The question addressed here is at which strain along [110] under uniaxial stress the volume per atom of BaTiO3 (cubic perovskite) reaches 12.28 Å³, within 0.01 Å³. It is answered by PBEsol calculations in the unnamed plane-wave code. Within the present scheme, calculations are possible exclusively at -3.6, -2.4, -1.2 and 0 %.

Starting at 0 %, the calculation returns 12.51 Å³. The current value is too high. It is known that stretching a crystal usually gives it more volume. The search therefore moves to −1.2 %, which yields 12.43 Å³. Linear estimation from the last two results places the target near −3.5 %. The closest setting available is −3.6 %, where the value is 12.28 Å³. With this result inside the tolerance, the search ends.